Target electron affinity within a set of sheets that contain tellurium

Among 10 sheets that contain tellurium, one is sought whose electron affinity equals 4.26 eV to within 0.05 eV. Calculations with HSE06 in VASP 6.6.1 are made for a single candidate at a time. The crystal structures were relaxed beforehand with PBE+D3(BJ), a different method from the one used for the values here.

Earlier calculations give the following values of band gap for the candidates.

```
candidate	form	band gap (eV)
W2TeSe3	2 layers	1.5
Bi2TeSe2	2 layers	0.9
Sc2Te3	3 layers	0.9
Bi2Te2Se	parallel, Te over Se	0.8
GaTe	single layer	2.2
Bi2Te3	turned 180°, Te over Bi	1.0
WMoTe4	single layer	1.7
WMoTe2Se2	single layer	1.8
GaInTe2	single layer	2.2
As2Te3	2 layers	0.8
```

For sheets that contain tellurium, previous results indicate that the electron affinity is mostly smaller where the band gap is larger, and the search makes use of this.

A first calculation, for Bi2Te2Se, returns 4.48 eV. With the value above the target, a candidate with a larger band gap is needed, and Bi2Te3 (1.0 eV) gives 4.26 eV. This is the crystal that was sought, and the search ends here.